Which biaxial strain in the (010) plane brings NbV (Cmmm) to the wanted density of states near the Fermi level?

The task is to find the biaxial strain in the (010) plane that brings the density of states near the Fermi level of NbV (Cmmm) to 1.698 states/eV per atom, within 0.020 states/eV per atom. Calculations with PBE in FLEUR answer it. We restrict the search to -2.4, -1.2, 0, +1.2 and +2.4 %, since the setup allows runs at these settings only.

The first run, at 0 %, gives 1.612 states/eV per atom. Since the value is too low and one point gives no direction, we make a second run at -2.4 %. It yields 1.470 states/eV per atom.

A linear estimate from the last two runs puts the target near +1.5 %. We run the nearest available setting, +1.2 %, and get 1.707 states/eV per atom. This falls within the tolerance, which completes the search in three runs.